**A survey of crystals with the zinc-blende structure for a target band gap**

There are 12 crystals with the zinc-blende structure to choose from, and the aim is a band gap of 1.21 eV, within 0.06 eV. Each candidate's band gap is computed separately at the LDA level in SIESTA. Before these calculations, the structures were relaxed using PBE. Each candidate's mean atomic mass is known from the outset and appears in the table that follows.

| candidate | mean atomic mass (u) |
|---|---|
| GaN | 42 |
| SiC | 20 |
| GaSb | 96 |
| SnC | 65 |
| BSb | 66 |
| AlAs | 51 |
| AlSb | 74 |
| GeSn | 96 |
| BP | 21 |
| GaP | 50 |
| HfC | 95 |
| NbN | 53 |

Among crystals with the zinc-blende structure, a higher mean atomic mass has generally gone together with a smaller band gap in earlier results. The search makes use of this.

The calculation for NbN, the first candidate, yields 0.00 eV. The value lies below the target, and SiC, whose mean atomic mass of 20 u is lower, is tried next. The result is 1.33 eV. Of the candidates not yet calculated, BP, with a mean atomic mass of 21 u, lies nearest to the linear estimate of 23 u. It gives 1.25 eV. This is the crystal that was sought, and the search ends after three runs.